Which of the films with (001) faces had the wanted electron affinity

Which of 8 films with (001) faces had an electron affinity of 4.7 eV, within 0.2 eV? The electron affinity was calculated for one candidate at a time with rSCAN in VASP 6.6.1. The atomic positions and cells came from an earlier relaxation with PBEsol.

Previous calculations supplied the starting point, namely the band gap of each candidate, listed here.

\begin{tabular}{lrrr}
\hline
candidate & crystal structure & film & band gap (eV) \\
\hline
SnTe(001) & rock salt & 9.4 Å & 0.26 \\
Sc2SnO5(001) & – & 10 Å, O at the surface & 3.89 \\
Sc2SnSe2O3(001) & – & 10 Å, Se at the surface & 0.21 \\
NaSi2(001) & P4\_132 & 6.4 Å & 0.32 \\
Li2PtF6(001) & P4\_2/mnm & 18.3 Å & 2.85 \\
RbBr(001) & – & 10 Å, Rb at the surface & 4.94 \\
GeO2(001) & rutile & 7.2 Å & 1.14 \\
Cs2RbBr3(001) & – & 10 Å, Cs at the surface & 4.88 \\
\hline
\end{tabular}

Earlier results for films with (001) faces showed that those with a larger band gap mostly had a smaller electron affinity, and this guided the choice.

The first candidate was Cs2RbBr3(001), with an electron affinity of 0.9 eV.

The value was too low, pointing to a smaller band gap. The next candidate, GeO2(001) with 1.14 eV, gave 6.3 eV.

That was too high, so the next candidate had a larger band gap: Li2PtF6(001), with 2.85 eV. It gave 4.7 eV.

This was the crystal in question, since its value lay within the tolerance of the target.